Search among crystals that contain gallium for a set bulk modulus

Search among 10 crystals that contain gallium for a bulk modulus of 36 GPa, tolerance 7 GPa. Method: SevenNet-0 in SevenNet 0.13.0, one candidate per run.

From earlier calculations, the mean nearest-neighbour distance of every candidate is known. It is listed below.

| candidate | mean nearest-neighbour distance (Å) |
|---|---|
| Ga3AlN4 (Pm-3m) | 2.11 |
| GaAs (NiAs type) | 2.71 |
| Mg2Ti3GaO8 (R-3m) | 2.00 |
| AlGa3In6P10 (C2) | 2.48 |
| ZnAlGaSe4 (I-4) | 2.45 |
| Ga5SbAs4 (R3m) | 2.50 |
| GaInSn2O6 (R3) | 2.09 |
| Ga2In2AsN3 (Fmm2) | 2.12 |
| AlGa2InSb4 (Pmm2) | 2.72 |
| ScAl3Ga2N6 (C2/m) | 2.03 |

In earlier results for crystals that contain gallium, mean nearest-neighbour distance and bulk modulus mostly move in opposite directions. A larger mean nearest-neighbour distance points to a lower bulk modulus. The next candidate is picked on that basis. ScAl3Ga2N6 is calculated first and gives 227 GPa. Too high. Next is a crystal with a larger mean nearest-neighbour distance: GaAs, at 2.71 Å. It gives 64 GPa. The result is above target. We move to a larger mean nearest-neighbour distance and pick AlGa2InSb4 (2.72 Å). Result: 41 GPa. This is the crystal in question, and the search is done.